Selection from films that contain zirconium by density of states near the Fermi level

Calculations with PBEsol in VASP 6.6.1 were made, one candidate at a time, to find which of 13 films that contain zirconium had a density of states near the Fermi level of 1.7 states/eV per atom within 0.1 states/eV per atom. Values of the mean nearest-neighbour distance from earlier calculations are given below for all candidates.

```
candidate,crystal structure,film,mean nearest-neighbour distance (Å)
ZrAs(11-20),P6_3/mmc,9.5 Å,2.6141
Zr2NbN3(10-10),P-3m1,11.0 Å,2.1380
ZrPt(001),Cmcm,8.5 Å,2.6851
Zr2Hf3N5(010),Immm,4.5 Å,2.2050
ZrCuSiAs(100),P4/nmm,9.1 Å,2.5114
ZrIr2MoSi2(010),Pmc2_1,14.5 Å,2.4653
ZrN(110),rock salt,11.3 Å,2.2070
ZrHfC2(100),P4/nmm,9.8 Å,2.2221
Zr2Al(11-20),P6_3/mmc,4.9 Å,2.8714
Zr2AlPt(001),–,"8 Å, Al at the surface",2.7302
ZrGaCo2(110),Heusler,6.3 Å,2.4917
Zr3Hf(0001),P6_3/mmc,5.1 Å,2.9061
ZrTi2CN2(110),I4/mmm,8.8 Å,2.0706
```

Earlier results for films that contain zirconium showed that those with a larger mean nearest-neighbour distance mostly had a higher density of states near the Fermi level. This guided the choice of candidates.

The search began with ZrIr2MoSi2(010), which gave 0.7 states/eV per atom. This was too low, so a crystal with a larger mean nearest-neighbour distance came next: Zr3Hf(0001), whose mean nearest-neighbour distance was 2.9061 Å. It gave 1.6 states/eV per atom. This one fell within the tolerance and was taken as the result of the search for 1.7 states/eV per atom.